Calculations with PBE in VASP 6.6.1 were run one candidate at a time to find which of 14 crystals of space group P6mm that contain hydrogen gives a density of 4.912 g/cm³ within 0.300 g/cm³.

The mean atomic mass was known for each candidate in advance:

| candidate | mean atomic mass (u) |
|---|---|
| PbBiH3 | 84 |
| CaH3 | 11 |
| Mo3H | 72 |
| PbH2O3 | 43 |
| CsH4 | 27 |
| BeH2 | 4 |
| K2H5 | 12 |
| Zr3H2 | 55 |
| PrTaH2 | 81 |
| MoH3 | 25 |
| SnH2 | 40 |
| Rb2ZrH4 | 38 |
| K3TeH | 49 |
| LiH5 | 2 |

Earlier results for crystals of space group P6mm that contain hydrogen showed that those with a higher mean atomic mass mostly had a higher density. This trend was used to choose the next candidate.

K2H5 was calculated first. Its density came out at 0.677 g/cm³. The value was below the target. Zr3H2 followed, with a higher mean atomic mass of 55 u, and yielded 5.053 g/cm³. The result met the target of 4.912 g/cm³ within the tolerance, so this was the crystal being sought.